Target: a density of 4.246 g/cm³, within 0.200 g/cm³, among 10 crystals that contain lead. Each candidate is calculated separately with PET-OMat-S in UPET.

For reference, the mean atomic mass of each candidate, known beforehand:

| candidate | mean atomic mass (u) |
|---|---|
| Si6SnPb (R3m) | 61.8 |
| Cs4Cd3PbBr12 (Im-3m) | 101.7 |
| MoPbO4 (I4_1/a) | 61.2 |
| Ge2SnPb2C (P3m1) | 115.1 |
| CdPb3Te4 (P4/mmm) | 155.6 |
| TiTaPb2O6 (P4/mmm) | 73.9 |
| PbBi (P4/mmm) | 208.1 |
| ZnCd3PbTe4Se (C222) | 119.9 |
| Pb6Se5S (C2/m) | 139.2 |
| ZrTiPb2S6 (Amm2) | 74.6 |

For crystals that contain lead, previous results show the density is mostly higher where the mean atomic mass is higher. We use this to pick the next candidate. First candidate: CdPb3Te4. Its density comes out at 7.615 g/cm³. Too high. Going to a lower mean atomic mass, I picked ZrTiPb2S6 (74.6 u), which gives 4.916 g/cm³. That's too high, so next is a crystal with a lower mean atomic mass: Si6SnPb, at 61.8 u. It gives 4.229 g/cm³. This crystal fits the target of 4.246 g/cm³. The search ends here.